# Choosing the biaxial strain in the (001) plane at which Ca2Ti2MnO8 (C2/m) attains a required density

For Ca2Ti2MnO8 (C2/m), which biaxial strain in the (001) plane gives a density of 3.793 g/cm³, within 0.006 g/cm³? We answer this with calculations in VASP, using PBEsol. Only the settings -1, 0, +1 and +2 % are available for calculation.

The search starts at 0 %. The result there is 3.867 g/cm³.

The current value is too high. It is known that stretching a crystal usually lowers its density, so the appropriate next step is +2 %, for which the value is 3.792 g/cm³. Since this is close enough to 3.793 g/cm³, the search ends at this point.